For NaInSe2 (R-3m), the biaxial strain in the (0001) plane is sought at which the bulk modulus equals 49.4 GPa within 0.5 GPa. The search uses PBEsol as implemented in Quantum ESPRESSO. It should be borne in mind that the workflow permits runs at -3.6, -2.4, -1.2 and 0 % alone.

At 0 %, the starting point, the result is 42.2 GPa.

The first run was made at one end of the range of settings, and its value came out too low. Only settings on one side of it therefore remain, so −2.4 % was run next, giving 49.5 GPa.

That lies within tolerance of the target of 49.4 GPa, and the search stops after two runs.